Target: a formation energy of −2.6191 eV/atom ± 0.0900 eV/atom for TiO2 (P6_3/mmc), by adjusting the share of Ti replaced by Sn. Calculations: PBEsol, VASP. Settings available for runs: 0, 25, 50, 75 and 100 %. Intermediate values are not covered.

Starting at 75 %, the result is −1.7108 eV/atom. Too high, but one run alone gives no direction. A second run at 100 % gives −1.2442 eV/atom. A straight line through the last two runs reaches the target at about 26 %. The nearest available setting is 25 %, which gives −2.6121 eV/atom. With this result inside the tolerance, the search is complete.

The runs discussed on this page are summarised in the table below, in the order they were made.

| share replaced (%) | formation energy (eV/atom) |
|---|---|
| 75 | −1.7108 |
| 100 | −1.2442 |
| 25 | −2.6121 |